This search determines the biaxial strain in the (10-10) plane that brings the mean nearest-neighbour distance of Al3InP4 (R3m) to 2.410 Å (tolerance 0.002 Å). Each run is a PBE calculation in VASP 6.6.1. Runs are available only at -0.75, 0, +0.75 and +1.5 %.

The search starts at 0 %, where the value is 2.399 Å. The result so far is too low. Since stretching a crystal usually moves its atoms apart, the next run uses +1.5 %, which gives 2.419 Å. A straight line through the last two runs reaches the target at about +0.83 %. The nearest available setting, +0.75 %, gives 2.409 Å. This is within the tolerance, and the search ends.